Searching crystals that contain aluminium for a target formation energy

We searched 13 crystals that contain aluminium for one with a formation energy of -2.555 eV/atom, within 0.100 eV/atom. Each candidate was calculated in turn with PBEsol in GPAW.

We list below the mean nearest-neighbour distance of each candidate. The values come from earlier calculations.

```
candidate    structure  mean nearest-neighbour distance (Å)
Al3NiCu2          Fmm2                                2.422
AlFe         CsCl type                                2.473
AlGa2Ag3S6        P31m                                2.410
ZrHfAl2Ni2       P-62m                                2.553
Al2SiGeO7           Cm                                1.716
Al3Co2            C2/m                                2.382
Al5Mo           P6_322                                2.739
TiAlCoIr          Pmmm                                2.569
Al6Ag             C2/m                                2.765
AlNiCu            I4mm                                2.457
Al2Ga2Sb3As       P3m1                                2.579
LaAlSi2O7           C2                                1.724
Al4AsP3          P-43m                                2.387
```

Among crystals that contain aluminium, a larger mean nearest-neighbour distance mostly goes with a higher formation energy, according to earlier results. This trend guided the search.

The first calculation, for Al4AsP3, gives -0.536 eV/atom.

The value is too high. The next candidate, Al2SiGeO7, has a smaller mean nearest-neighbour distance of 1.716 Å and gives -2.556 eV/atom.

It is therefore the crystal we were looking for. The search took two runs.